# Selecting from crystals of space group Pm-3m that contain carbon by shear modulus

Among 14 crystals of space group Pm-3m that contain carbon, we look for a shear modulus of 40 GPa, allowing 6 GPa. Candidates are calculated one after another with PET-MAD-S 1.6 in UPET 0.3.1. From earlier calculations, the candidates have the following values of formation energy.

| candidate | formation energy (eV/atom) |
|---|---|
| Ti3TaC4 | -1.0206 |
| Ta3WC4 | -0.4844 |
| V4C | -0.1625 |
| La3YC | -0.0172 |
| Zr3TaC4 | -0.9693 |
| Y3PbC | -0.7544 |
| Hf3TaC4 | -1.0406 |
| Sc3GaC | -0.8210 |
| Zr4C3N | -1.3295 |
| Hf4BC3 | -0.9438 |
| Mg3GaC | 0.0920 |
| La3AlC | -0.3253 |
| Ta3NbC4 | -0.7243 |
| Ti4C3N | -1.3107 |

For crystals of space group Pm-3m that contain carbon, earlier results suggest that the shear modulus is mostly lower where the formation energy is higher, and the search follows this trend.

Starting with V4C, we obtain a shear modulus of 17 GPa.

Since the value falls short, we try La3AlC, whose formation energy is lower at -0.3253 eV/atom. It gives 42 GPa.

This crystal is the one we were looking for, and the search ends here after two runs.